We want to find the strain along [010] under uniaxial stress at which CaSi (Cmcm) has a Fermi velocity of 3.450 ×10⁵ m/s, to within 0.010 ×10⁵ m/s. The calculations are done with AM05 in Elk 10.4.9. All structures come from a preceding relaxation carried out with PBE. Each run must use one of the settings -3, -2, -1 and 0 %. Other settings are not available.

The starting point is 0 %, with a result of 3.718 ×10⁵ m/s. Because the opening run was made at an extreme setting and already gave a value that is too high, the search can only move in one direction. We continue with -1 %, which yields 3.636 ×10⁵ m/s. Drawing a straight line through the last two results, we expect the target near -3.3 %. The closest setting we can use is -3 %. It gives 3.454 ×10⁵ m/s. That is close enough to the target, and no further run is needed.